**Finding the pressure at which YGa2 (P6/mmm) reaches a chosen Fermi velocity**

The aim is a Fermi velocity of 6.899 ×10⁵ m/s for YGa2 (P6/mmm), within 0.004 ×10⁵ m/s, by changing the pressure. Each setting was calculated with r2SCAN+SOC, using the unnamed code. Since the calculations can only be done at 0, 1, 2 and 4 GPa, the question really comes down to which of these settings gets closest.

I started at 0 GPa, which gives 6.871 ×10⁵ m/s.

Starting at an extreme setting has a useful consequence here: the value was too low, so every remaining candidate lies on the same side. The next run used 1 GPa and returned 6.897 ×10⁵ m/s.

Since this is within the tolerance, the search is finished, with two runs in total.